This search covers 12 crystals that contain aluminium, and the aim is a transverse speed of sound of 5.306 km/s within 0.060 km/s. Candidates are calculated one by one with MACE-MPA-0 in MACE. For each candidate, the mean nearest-neighbour distance is already known from earlier calculations:

| candidate | structure | mean nearest-neighbour distance (Å) |
|---|---|---|
| Al2GaInO6 | P-3m1 | 1.931 |
| Al5Co | P2/m | 2.611 |
| YAlGaN3 | Cm | 1.979 |
| Al2PN | R-3m | 2.217 |
| NbCrAlC | P6_3mc | 2.202 |
| CrAl2B6 | R-3m | 1.885 |
| Zr6AlSiC4 | P-6m2 | 2.405 |
| Ba2AlRuO6 | Fm-3m | 2.149 |
| Ta2VAl9 | Fmmm | 2.630 |
| Al2CuAg | R3m | 2.656 |
| Al2In2AsP3 | Cmm2 | 2.454 |
| Al2Co6C | P4/mmm | 2.140 |

For crystals that contain aluminium, earlier results point to a link: a larger mean nearest-neighbour distance usually comes with a lower transverse speed of sound. The search uses this as a guide.

Starting with Zr6AlSiC4, the calculation gives 4.457 km/s. With the result too low, Al2Co6C is chosen for its smaller mean nearest-neighbour distance of 2.140 Å. It yields 3.492 km/s. The result for Al2Co6C moved away from the target, against the rule of thumb, so the mean nearest-neighbour distance is not all that counts. The search continues. Since the result is below the target, the next candidate has a smaller mean nearest-neighbour distance. The choice is Al2GaInO6 (1.931 Å), which gives 4.114 km/s. The value lies below the target, so the search turns to a smaller mean nearest-neighbour distance and takes CrAl2B6, at 1.885 Å. This gives 5.309 km/s. This crystal is the one the search was looking for, found after four runs.